Objective: identify which of 15 point defects in crystals that contain selenium has a change in volume per atom of -0.97 %, within 0.10 %. The change in volume per atom is calculated for one candidate at a time with MACE-MPA-0+D3(BJ) in MACE 0.3.16.

Table: distance to the site's neighbours of each candidate, taken from earlier calculations.

```
candidate   crystal structure                                                                 defect  mean distance to neighbours (Å)
CdSe                 wurtzite                                              C-doped, cell of 36 atoms                             2.24
Cd3SeS2                  Imm2                                             As-doped, cell of 30 atoms                             2.57
ZrTiSeS3                 P3m1                                             As-doped, cell of 24 atoms                             2.53
In3AgP2Se2              P-4m2                                             Tl-doped, cell of 32 atoms                             2.60
Al4TeSe2S                P3m1  Si-doped, +0.75% biaxial strain in the (0001) plane, cell of 32 atoms                             2.42
BiSbTe2Se                  Cm                                             Cd-doped, cell of 30 atoms                             3.00
TiSnSeS3                 P3m1                                             Zr-doped, cell of 36 atoms                             2.62
Mg2Al2Se5               P-3m1                                             In-doped, cell of 36 atoms                             2.60
W2TeSe2S                 P3m1                                              P-doped, cell of 24 atoms                             2.41
Ga4Se3S                  P3m1                                                                8.33% I                             2.73
Cu2ZnSnSe4                I-4                                             In-doped, cell of 32 atoms                             2.60
SnSe2               CdI2 type                                              I-doped, cell of 27 atoms                             3.05
Zn2HgSeS2                P3m1                                             Te-doped, cell of 36 atoms                             2.84
ZrSn4Se2S8               P3m1                                                                 25% Bi                             2.77
ZrSn2SeS5                P3m1                                                                 20% As                             2.75
```

For point defects in crystals that contain selenium, earlier results indicate that distance to the site's neighbours and change in volume per atom mostly rise together: a larger distance to the site's neighbours goes with a larger change in volume per atom. This relation is used to select candidates.

Run 1, In-doped Mg2Al2Se5: 1.40 %. To lower the result, P-doped W2TeSe2S is chosen, whose distance to the site's neighbours is smaller (2.41 Å). Its value is -1.14 %. Joining the last two results by a straight line gives a distance to the site's neighbours of about 2.42 Å for the target. The closest candidate left is Si-doped Al4TeSe2S, at 2.42 Å, which yields -0.57 %. Search terminated without result. From the results so far and the search rule, the sought crystal should have a distance to the site's neighbours between 2.41 Å and 2.42 Å. None of the untried candidates falls in this interval. Closest value obtained: -1.14 %, for P-doped W2TeSe2S.